## Tuning the band gap of Bi3SbTe6 (single layer) by strain along a shortest lattice vector under uniaxial stress

At which strain along a shortest lattice vector under uniaxial stress does the band gap of Bi3SbTe6 (single layer) reach 1.257 eV, within 0.005 eV? This was determined by HSE06@PBE calculations in GPAW 26.7.0. Before these calculations, all structures were relaxed with r2SCAN. The available settings are limited to 0, +0.5, +1 and +2 %.

The first run, at +0.5 %, gives 1.237 eV.
This is below the target. Since a single run does not show which direction to take, a second run is made at +2 %, giving 1.149 eV.
A straight line through the last two runs reaches the target at about +0.16 %. The nearest available setting, 0 %, gives 1.254 eV.
The run at 0 %, giving 1.254 eV, lies within the tolerance, which ends the search after three runs.